Finding the pressure at which Si2GeSn (P3m1) reaches a given mean nearest-neighbour distance

We want to find the pressure that brings the mean nearest-neighbour distance of Si2GeSn (P3m1) to 2.433 Å, with a tolerance of 0.002 Å, using PBE calculations in CP2K. The setting cannot be varied freely here, because results can be obtained at 0, 1, 2 and 4 GPa and at no other values.

We begin at 4 GPa and obtain 2.412 Å.

At this stage the value is too low. It is known that pressure usually brings the atoms closer together, and so the setting 2 GPa should bring the value closer to the target. The run gives 2.433 Å. The result is within the tolerance of the target, so we stop here, having made two runs.